# On the choice of share of Ga replaced by B that gives GaAs (zinc blende) a desired band gap

For GaAs (zinc blende), the aim is to find the share of Ga replaced by B at which the band gap comes to 0.66 eV within 0.01 eV. Calculations with PBE, carried out in SIESTA, settle the matter. Only the settings 25, 50, 75 and 100 % are open to calculation, which means that the value in question has to be located within this fixed set.

The first run, at 100 %, gives 1.43 eV. The search began at an end of the available settings, where the result proved too high. With every remaining option on the opposite side, the natural next step was 75 %, and it produced 0.68 eV. The change was in the right direction but fell short, and a run at 50 %, further along, gives 0.66 eV. That is close enough to 0.66 eV, so no further run is needed.